**Finding the share of Al replaced by B that gives AlN (wurtzite) its desired entropy at 298 K**

Calculations with PET-OMAD-S, performed in UPET 0.3.1, are used to locate the share of Al replaced by B at which AlN (wurtzite) has an entropy at 298 K of 3.50 J/(K·mol of atoms), within 0.30 J/(K·mol of atoms). Within this study, a crystal can be computed at 0, 50, 75 and 100 % only.

Starting at 75 % gives a value of 5.93 J/(K·mol of atoms). The value exceeds the target. Since one point alone gives no direction, a further run follows at 50 %, yielding 7.80 J/(K·mol of atoms).

The step took the value further from the target, so 100 %, on the opposite side, is tried next. It returns 3.64 J/(K·mol of atoms). With this result inside the tolerance, the search is complete after three runs.